Calculations with PBEsol in VASP 6.6.1 are used to find the biaxial strain in the (001) plane at which the volume per atom of MgZn2O3 (Imm2) comes to 11.775 Å³, to within 0.010 Å³. Calculations are available only at -1.6, -0.8, 0, +0.8 and +1.6 %.

Initially, a run is made at +1.6 %. It returns 11.914 Å³. The value obtained so far is too high. Since stretching a crystal usually gives it more volume, the next setting is 0 %, which gives 11.844 Å³. A straight line through the last two runs reaches the target at about −1.58 %. The nearest available setting lies at −1.6 %, where the result is 11.745 Å³. On a linear estimate from the last two points, the target would be met at about −1.12 %. A run at −0.8 %, the nearest setting available, gives 11.799 Å³. Although 11.775 Å³ lies between the results for −1.6 % and −0.8 %, which are adjacent among the available settings, both results lie outside the tolerance. The best available setting is therefore −0.8 %, with 11.799 Å³. Linear interpolation between the two gives approximately −1.16 % as the point where the target would be met.